We look for a crystal with a surface energy of 0.7 J/m², allowing 0.1 J/m², among 12 films with (11-20) faces. One candidate at a time is calculated with PET-MAD-S 1.6 in UPET. The following table collects the mean nearest-neighbour distance of the candidates from earlier calculations.

```json
[
  {"candidate": "TaNbC2(11-20)", "crystal structure": "P-6m2", "film": "7.5 Å", "mean nearest-neighbour distance (Å)": 2.14},
  {"candidate": "Zr2TaSiC4(11-20)", "crystal structure": "P3m1", "film": "5.1 Å", "mean nearest-neighbour distance (Å)": 2.00},
  {"candidate": "NbN(11-20)", "crystal structure": "WC type", "film": "8.9 Å", "mean nearest-neighbour distance (Å)": 2.16},
  {"candidate": "Si2GeSnC2(11-20)", "crystal structure": "P3m1", "film": "5.2 Å", "mean nearest-neighbour distance (Å)": 1.95},
  {"candidate": "Mg2Sb3(11-20)", "crystal structure": "P-3m1", "film": "7.2 Å", "mean nearest-neighbour distance (Å)": 2.85},
  {"candidate": "ZrTi3N4(11-20)", "crystal structure": "R-3m", "film": "4.6 Å", "mean nearest-neighbour distance (Å)": 2.08},
  {"candidate": "InN(11-20)", "crystal structure": "wurtzite", "film": "3.5 Å", "mean nearest-neighbour distance (Å)": 2.05},
  {"candidate": "Al3AsP2(11-20)", "crystal structure": "P3m1", "film": "9.8 Å", "mean nearest-neighbour distance (Å)": 2.36},
  {"candidate": "Al2GaSbAs2(11-20)", "crystal structure": "P3m1", "film": "6.3 Å", "mean nearest-neighbour distance (Å)": 2.48},
  {"candidate": "Si3C(11-20)", "crystal structure": "R3m", "film": "6.6 Å", "mean nearest-neighbour distance (Å)": 1.97},
  {"candidate": "In2CS(11-20)", "crystal structure": "P3m1", "film": "5.7 Å", "mean nearest-neighbour distance (Å)": 2.24},
  {"candidate": "PtTe(11-20)", "crystal structure": "R-3m", "film": "7.9 Å", "mean nearest-neighbour distance (Å)": 2.60}
]
```

Earlier data on films with (11-20) faces show a tendency that helps here. Those with a larger mean nearest-neighbour distance mostly have a lower surface energy, and the next candidate is chosen accordingly.

The first candidate is Al3AsP2(11-20), with a surface energy of 0.9 J/m². That is too high, so the next candidate has a larger mean nearest-neighbour distance: Al2GaSbAs2(11-20), with 2.48 Å. It gives 0.7 J/m². That is within the tolerance of the target, and this crystal is the one we wanted.